The target here is a volume per atom of 10.065 Å³ for CaHfFe2O6 (R32), accepted within 0.040 Å³. Runs at different values of the pressure are calculated with PBEsol in VASP until one meets it. No run can be made at settings other than 0, 1.5, 3 and 6 GPa.

At 0 GPa, the first calculation gives 10.170 Å³.

The next setting follows from the fact that pressure lowers the volume per atom. Since the value so far is too high, the run is made at 1.5 GPa, and the result is 10.079 Å³.

With this result inside the tolerance, the workflow stops, having used two runs in total.